This search covers 16 crystals of space group P4/mmm. We seek a density of 6.72 g/cm³ within 0.50 g/cm³. Each candidate is calculated in turn with BLYP in SIESTA.

The table lists the mean atomic mass of each candidate, which is already known.

```
candidate   mean atomic mass (u)
BaCaTi2O6                  36.91
Ca2NbBiO6                  47.80
BaCaSn2O6                  51.08
HfIr                      185.36
La2ZnRh                   111.53
RhIr                      147.56
YSc2N3                     36.81
TiSnPb2O6                  67.70
NiCu                       61.12
Sc2PBr3                    60.10
SrCaCo2O4                  38.70
Ba2ZrSnO6                  58.06
CoAgO2                     49.70
Sr2TiNbO6                  41.20
Ca2NbSbO6                  39.08
Na2Li4HgPb                 60.19
```

This trend holds for crystals of space group P4/mmm in earlier results: a higher mean atomic mass mostly means a higher density. It guides the next choice.

1. The search begins with YSc2N3, which gives 4.65 g/cm³.
2. Since the value is too low, we try Sc2PBr3. Its mean atomic mass of 60.10 u is higher. The result is 3.73 g/cm³.
3. For Sc2PBr3, the value went the wrong way. The mean atomic mass alone does not decide the result. We continue. Since the value is too low, we try La2ZnRh. Its mean atomic mass of 111.53 u is higher. The result is 7.05 g/cm³.

The result is close enough to 6.72 g/cm³, so this is the crystal looked for.